The density of Mn3Ni2Si (Fd-3m) is to be brought to 6.963 g/cm³, within 0.007 g/cm³, by choosing the biaxial strain in the (001) plane. Each run is a PBEsol calculation in the unnamed plane-wave code. Restrict the search to 0, +0.5, +1 and +1.5 %, since these are the only settings at which runs can be carried out.

We start at 0 % and obtain 7.096 g/cm³.
At present the value is too high. It is known that stretching a crystal usually lowers its density, so the search moves to +0.5 %. This gives 7.051 g/cm³.
Linearly, the target would lie at about +1.48 %. The closest setting available is +1.5 %. It gives 6.961 g/cm³.
This is within the tolerance of the target, so the search ends here.

All the runs mentioned so far are given in the table below, in the order of calculation.

| strain (%) | density (g/cm³) |
|---|---|
| 0 | 7.096 |
| 0.5 | 7.051 |
| 1.5 | 6.961 |